Which biaxial strain in the (010) plane gives ZrTi2PdSi4 (Pm) a density of 5.456 g/cm³, within 0.006 g/cm³? Calculations with PBEsol, carried out in Quantum ESPRESSO, settle this. Calculations are available only at 0, +0.5, +1 and +1.5 %.

Starting at +0.5 %, the calculation returns 5.498 g/cm³. The value so far is too high. It is known that stretching a crystal usually lowers its density. The next run therefore uses +1 %, which gives 5.469 g/cm³.

Since the last step fell short, the setting is pushed further to +1.5 %. The result is 5.441 g/cm³. The neighbouring settings +1 % and +1.5 % bracket the target of 5.456 g/cm³. Neither result lies within the tolerance. The closer of the two is +1 %, with 5.469 g/cm³. A straight line between the two results reaches the target at about +1.23 %.